Which of the crystals of space group P4/mmm that contain nitrogen meets a set elastic constant C11

The goal is an elastic constant C11 of 153 GPa, within 9 GPa, among 11 crystals of space group P4/mmm that contain nitrogen. Each candidate is calculated in turn, using MACE-MPA-0 in MACE. For each candidate, the volume per atom from earlier calculations is as follows.

```
candidate  volume per atom (Å³)
VFe3N                     10.92
ZrGeN2                    12.26
ZrRuN2                    11.10
Ni8CN                     10.11
TaMoN2                    10.71
Fe4Co4CN                  10.44
TiNbN2                    10.28
La2PN                     23.21
Co4Ni4CN                  10.16
LiAu2N                    18.07
ScV4N5                    15.33
```

For crystals of space group P4/mmm that contain nitrogen, earlier results mostly pair a larger volume per atom with a lower elastic constant C11. Candidates are picked with this in mind.

A first run on ZrRuN2 yields 364 GPa.

Too high. Moving to a larger volume per atom, we try LiAu2N (18.07 Å³) and get 147 GPa.

That matches the target of 153 GPa, and the search among crystals stops here.